To find where the transverse strain of LaBO3 (P2_1/m) comes to -0.353 %, within 0.050 %, we vary the strain along [001] under uniaxial stress and calculate each setting with PBE in VASP. We can compute the crystal only at -2, -1, +1 and +2 %.

At -1 %, the calculation returns 0.226 %.
The value so far is too high. Since a crystal that is stretched in one direction usually shrinks across it, the next run moves to +2 %, which gives -0.454 %.
With -1 % and +2 % on either side of the target, we choose +1 % between them and obtain -0.226 %.
Neither +1 % nor +2 % hits the target within the tolerance, although these neighbouring settings bracket -0.353 %. The closest result belongs to +2 %, at -0.454 %. Drawing a straight line between the two gives an estimate of about +1.6 % for where the target lies.